Among 11 crystals of space group P1, we look for a mean nearest-neighbour distance of 2.588 Å, to within 0.040 Å, running PBEsol in VASP 6.6.1 for one candidate after another.

The table below lists the mean atomic mass of each candidate, which is already known.

```
candidate       mean atomic mass (u)
Nb2SbAsO8                      42.54
ZrCdAu6SeS5                   116.05
Al3Ga2InAs3P3                  54.41
Na4Mg2SeS3                     31.57
Sn3Pb5Te4Se2S2                132.79
GaIn3Te3S                     103.63
NaLi3VInO6                     25.46
Si22GeSn                       33.72
Al3GaPN3                       27.96
In4BiAsP2                     100.64
Y2Sc6AlGaN10                   34.22
```

For crystals of space group P1, a higher mean atomic mass has mostly gone with a larger mean nearest-neighbour distance in earlier results. The choice is guided by that.

A first calculation, for Al3Ga2InAs3P3, returns 2.406 Å. That is too low, so a crystal with a higher mean atomic mass is next: GaIn3Te3S, whose mean atomic mass is 103.63 u. It gives 2.852 Å. That is too high, so a crystal with a lower mean atomic mass is next: In4BiAsP2, whose mean atomic mass is 100.64 u. It gives 2.604 Å. That matches the target of 2.588 Å, so this is the crystal the search was looking for. Total: three runs.